The question here is at which biaxial strain in the (001) plane the density of CaCdSn2 (P4/mmm) reaches 6.606 g/cm³, within 0.010 g/cm³. We answer it with revTPSS calculations in VASP. The available settings are limited to -1.2, 0, +1.2 and +2.4 %.

Starting at 0 %, the result is 6.518 g/cm³.

Our current value is too low, and stretching a crystal usually lowers its density. The search therefore moves to -1.2 %, which gives 6.606 g/cm³.

This lies within the tolerance around the target of 6.606 g/cm³, and the search stops after two runs.